### Setting the strain normal to the plane of CdHgTeS (P3m1) by adjusting the biaxial strain in the (0001) plane

Which biaxial strain in the (0001) plane brings the strain normal to the plane of CdHgTeS (P3m1) to 1.69 %, within 0.20 %? PBEsol calculations in GPAW give the answer. Runs are possible only at -2, -1, +1 and +2 %.

The first run, at +2 %, gives −1.62 %.

The current result is too low. This points to −1 %, because a crystal that is stretched in a plane usually gets thinner across it, and the run at −1 % gives 0.83 %.

The linear estimate from the last two runs is about −2.1 %, so the next run is at −2 %, the nearest setting: 1.67 %.

The run at −2 % gives 1.67 %, which meets the target of 1.69 %.